At which strain along [001] under uniaxial stress does the transverse strain of Al5Co2PtRu2 (P4mm) reach -0.7 %, within 0.1 %? We answered this with calculations using MACE-MPA-0 in MACE. The available runs are restricted to -2.4, -1.2, +1.2 and +2.4 %, and intermediate settings were not computed.

We started at +1.2 %, which gives -0.4 %. It is known that a crystal that is stretched in one direction usually shrinks across it. As the value so far is too high, the search turned to +2.4 %, where the result was -0.8 %. This is within the tolerance, which ends the search after two runs. An interpolation between the runs puts the point of exactly -0.7 % near +2.10 %.